# Searching crystals of three elements for a target band gap

Using VASP with GAM, we calculate the band gap of 13 crystals of three elements, one at a time, looking for a value of 1.59 eV within 0.10 eV.

For each candidate the formation energy is known from earlier work, and the values are shown below.

```
candidate              formation energy (eV/atom)
Al7Sb3As4 (R3m)                            0.2894
SrHF (P4/nmm)                             −2.1246
TiPtGe (half-Heusler)                     −0.4196
CaHF (P4/nmm)                             −2.1154
TiMoN (Imma)                              −0.3460
SrCa2S3 (P-3m1)                           −1.8197
MgHF (P4/nmm)                             −1.5376
IrGeP (Pmn2_1)                            −0.2797
SrSnO3 (I4/mcm)                           −1.9781
Be3CuS4 (P-43m)                           −0.3028
CaSnO3 (I4/mcm)                           −1.9480
AgPN2 (I-42d)                              0.0497
CuRuMo2 (Cmmm)                             0.2282
```

Previous work on crystals of three elements shows that a higher formation energy mostly comes with a smaller band gap, which gives us a sensible order in which to try the candidates. First, CuRuMo2 is calculated, giving a band gap of 0.00 eV. The result is below the target, so we move to a crystal with a lower formation energy. We choose MgHF (−1.5376 eV/atom), which gives 1.64 eV. That matches the target of 1.59 eV within the tolerance, and the search is complete after two runs.